Search over biaxial strain in the (001) plane for a prescribed effective hole mass of Si2P2O (Cmc2_1)

We sought the biaxial strain in the (001) plane at which the effective hole mass of Si2P2O (Cmc2_1) reaches 0.79 mₑ, within 0.02 mₑ, using PBE calculations in Quantum ESPRESSO. Runs are available at -2, -1, 0, +1 and +2 % and at no other settings.

At 0 %, the calculated value is 0.85 mₑ. As the result lies above the target and one point alone does not show which way to proceed, we tried +2 % next, obtaining 1.01 mₑ. The last two values, joined by a straight line, point to about -0.7 %. Since -1 % is the closest available setting, it was used next and gives 0.78 mₑ. This meets the target within the tolerance, and the search is therefore complete.

A full record of the runs, in the order in which they were made, is given below.

```
strain (%)  hole mass (mₑ)
0                     0.85
2                     1.01
-1                    0.78
```